Target: an in-plane stress of 4.225 GPa ± 0.400 GPa for Ti2SeS (Imm2). Runs with PET-OMAD-S in UPET 0.3.1 vary the biaxial strain in the (100) plane until the target is met. Runs are possible only at -1.5, -0.75, +0.75 and +1.5 %.

We start at +0.75 % and get 2.112 GPa.

The current result is too low. It is known that more stretching needs more tensile stress. This points to +1.5 %, which gives 4.170 GPa.

This lies within the tolerance, so the search ends after two runs.